The question is which biaxial strain in the (11-20) plane gives ZrRuC (P-62m) a strain normal to the plane of 2.0 %, with a tolerance of 0.2 %. Runs with PET-OMat-S in UPET settle it. The calculations cover only the settings -2.4, -1.2, +1.2 and +2.4 %.

We begin at +2.4 % and obtain -1.6 %. So far the value is too low. Given that a crystal that is stretched in a plane usually gets thinner across it, the search turns to +1.2 %, where the calculation yields -0.8 %. Drawing a straight line through the last two results, we expect the target at about -3.0 %. The nearest setting we can use is -2.4 %, which yields 1.9 %. This meets the target 2.0 % within the tolerance and ends the search after three runs.